### Selecting a crystal by density from crystals that contain copper

The goal is a density of 5.88 g/cm³, with a tolerance of 0.20 g/cm³. We go through 11 crystals that contain copper one at a time and calculate the density with optB88-vdW in SIESTA. The mean atomic mass of each candidate is already known and appears in the table below.

```
candidate	structure	mean atomic mass (u)
AlCu6Sn	Pmm2	65.9
AlCu	CsCl type	45.3
TiCu2Mo	P4mm	67.7
CdCu	CsCl type	88.0
Zr3Cu4Pb2	P-62m	104.7
CuSnO2	P4mm	53.6
SrCuO2	P4/mmm	45.8
Cu2Pt	CdI2 type	107.4
CoNiCu	Imm2	60.4
CuGe	P6/mmm	68.1
MgCu	CsCl type	43.9
```

The search draws on earlier results for crystals that contain copper, which show that a higher mean atomic mass mostly comes with a higher density.

The first candidate is AlCu, with a density of 5.54 g/cm³.

This is too low, so the next candidate has a higher mean atomic mass: SrCuO2, at 45.8 u. It gives 5.60 g/cm³.

Too low, so we turn to CuSnO2, whose mean atomic mass of 53.6 u is higher. It gives 5.77 g/cm³.

This meets the target of 5.88 g/cm³, and the search stops after three runs.